# Screening of crystals that contain nitrogen for a target shear modulus

Calculations with PET-MAD-S 1.6 in UPET were performed for one candidate at a time, to identify which of 14 crystals that contain nitrogen has a shear modulus of 146.11 GPa within 3.00 GPa. Earlier calculations give the following values of the formation energy for the candidates.

| candidate | formation energy (eV/atom) |
|---|---|
| Y2InN3 (Immm) | -1.3268 |
| Hf5CN4 (C2/m) | -1.7954 |
| AlGa2PN2 (P3m1) | -0.6468 |
| Y2ScIn3N6 (Pm) | -0.9840 |
| Hf2Nb3CN4 (Cm) | -1.4045 |
| Zr4Hf2CN5 (C2/m) | -1.8547 |
| YScAl2N4 (R3m) | -1.6090 |
| Ga5AsP2N2 (Cm) | -0.3675 |
| Hf3Ge3N8 (Imm2) | -0.8572 |
| VMoN2 (Imm2) | -0.9552 |
| ScInN2 (C2/m) | -1.0616 |
| Sn3N4 (I-43d) | 0.2099 |
| ScGa4In3N8 (P1) | -0.5608 |
| Ga2CuGeN4 (P-6m2) | -0.0249 |

Within crystals that contain nitrogen, earlier results link a higher formation energy to a lower shear modulus in most cases. The candidates were chosen on this basis. The first candidate is ScGa4In3N8, with a shear modulus of 72.46 GPa. This is below the target, so a crystal with a lower formation energy was chosen next: YScAl2N4, whose formation energy is -1.6090 eV/atom. It gives 138.79 GPa. The linear estimate from the last two results is a formation energy of about -1.7247 eV/atom. The closest remaining candidate is Hf5CN4, with -1.7954 eV/atom, and it yields 146.05 GPa. The result matches the target of 146.11 GPa within the tolerance, so this is the crystal sought.